Finding the share of O replaced by S that gives a target density of states near the Fermi level for PaO2 (fluorite)

Target: density of states near the Fermi level of PaO2 (fluorite) equal to 1.84 states/eV per atom within 0.04 states/eV per atom, varying share of O replaced by S. Method LDA, code VASP 6.6.1. Structures were not relaxed at this level but taken from a PBEsol relaxation. The setting can only take the values 0, 25, 50 and 87.5 %.

I began at 25 % and got 1.22 states/eV per atom. Below the target, and one run cannot tell which way to move. At 50 %: 1.49 states/eV per atom. From a linear estimate the target lies at about 82 %, so next is 87.5 %, the closest available. It gives 1.83 states/eV per atom. That is close enough to 1.84 states/eV per atom to be within the tolerance, so no further runs are needed.

The full list of runs, in order of execution:

| share replaced (%) | DOS within 0.4 eV of the Fermi level (states/eV per atom) |
|---|---|
| 25 | 1.22 |
| 50 | 1.49 |
| 87.5 | 1.83 |